**Tuning the density of Zr2SiC (Pmmn) by pressure**

We search for the pressure that brings the density of Zr2SiC (Pmmn) to 5.676 g/cm³, with a tolerance of 0.008 g/cm³. Each run uses r2SCAN in VASP 6.6.1. The choice of settings is limited to 0, 1.5, 3 and 4.5 GPa.

A first run at 4.5 GPa returns 5.840 g/cm³. So far the result is too high. We know that pressure raises the density. This points to 3 GPa as the next setting, which gives 5.787 g/cm³. From the last two runs, a linear estimate gives roughly −0.1 GPa. The nearest setting is 0 GPa, with a result of 5.676 g/cm³. The result lies within the tolerance, and the target of 5.676 g/cm³ is met after three runs.